# Selecting among crystals that contain arsenic by effective hole mass

Which of 13 crystals that contain arsenic has an effective hole mass of 0.151 mₑ, within 0.020 mₑ? We answer this by calculating the effective hole mass of one candidate after another with TPSS in VASP 6.6.1.

The band gap of each candidate is known from earlier calculations and is listed below.

| candidate | band gap (eV) |
|---|---|
| Al4As3P (Pm) | 1.8 |
| Al2SbAs (P-4m2) | 0.8 |
| Al3AsP2 (Imm2) | 1.5 |
| Al4SbAs3 (P-43m) | 0.8 |
| Mg6As2PBr3 (R32) | 0.8 |
| BAs (zinc blende) | 1.2 |
| Al2Ga3As5 (I-4m2) | 1.0 |
| Al3As2P (P3m1) | 1.5 |
| Ga5As4P (Cm) | 0.7 |
| CaSiAs2 (I-42d) | 0.9 |
| MgSiAs2 (Pna2_1) | 1.5 |
| Al2InAsP2 (P3m1) | 1.5 |
| Cs3SbAsCl9 (P3m1) | 2.7 |

Earlier results for crystals that contain arsenic link a larger band gap to a larger effective hole mass in most cases, and the candidates are chosen accordingly.

1. The first candidate is Al3AsP2, with a calculated effective hole mass of 0.366 mₑ.
2. Being above the target, the result calls for a smaller band gap. The next candidate, Al2Ga3As5 at 1.0 eV, gives 0.150 mₑ.

This crystal meets the target, and no further candidates are examined.